## A crystal with the wanted minimum direct gap among crystals of space group P-3m1 that contain selenium

Goal: among 10 crystals of space group P-3m1 that contain selenium, find one with a minimum direct gap of 1.975 eV (tolerance 0.050 eV). Each candidate is calculated separately in GPAW at the r2SCAN+D3(BJ) level. Earlier calculations give the mean nearest-neighbour distance of each candidate:

```
candidate   mean nearest-neighbour distance (Å)
Al2SeS                                   2.3773
SiSn3Se4S4                               2.5737
ZrSn3Se4S4                               2.6286
Al2TeSe                                  2.5454
HfSn3Se8                                 2.6922
SnSeS                                    2.6390
PtSnSe4                                  2.6088
ZrSn3Se8                                 2.7044
GeSn3Se8                                 2.6359
In2Se3                                   2.6984
```

For crystals of space group P-3m1 that contain selenium, earlier results link a larger mean nearest-neighbour distance with a smaller minimum direct gap in most cases. Candidates are picked with this in mind.

First candidate: SnSeS, with a minimum direct gap of 1.337 eV. To bring the value up, Al2TeSe is chosen (mean nearest-neighbour distance 2.5454 Å, smaller). Result: 1.942 eV. It meets the target of 1.975 eV. This is the crystal sought.